**The bulk modulus of crystals that contain vanadium and the search for a prescribed value**

A bulk modulus of 201.7 GPa, within 6.0 GPa, is to be found among 11 crystals that contain vanadium. Calculations with PET-OMat-S in UPET are carried out for one candidate at a time.

For each candidate, the formation energy has already been calculated. The values are given below.

```
candidate,formation energy (eV/atom)
VPt2Si (P2_1/m),-0.443
VCr2WN2 (P4mm),-0.470
ZrHf2TiVN5 (Imm2),-1.617
V3Mn3SnPb (P3m1),0.130
V3Mn3Pb2 (P-6m2),0.258
TiV2W (Heusler),-0.003
Ti4VC5 (R-3m),-0.799
VW2Si6 (C2/m),-0.368
V4Pd5Pt3 (C2),-0.402
ZrHf2V (Imm2),0.141
ZrTi2VSi6Ge2 (C2),-0.461
```

The choice is guided by a trend seen in earlier results for crystals that contain vanadium: among them, a higher formation energy mostly goes with a lower bulk modulus. The calculation is first performed for ZrHf2TiVN5, yielding a bulk modulus of 241.6 GPa. The value is too high. The next candidate is therefore Ti4VC5, whose formation energy is higher, at −0.799 eV/atom, and for which 254.0 GPa is obtained. The calculation for Ti4VC5 leads away from the target, contrary to the rule of thumb. Other factors besides the formation energy must be involved, and the search is resumed. To lower the result, a crystal with a higher formation energy is required, and V4Pd5Pt3, with −0.402 eV/atom, is selected. It gives 199.3 GPa. This crystal is therefore the one that was sought, and the search ends.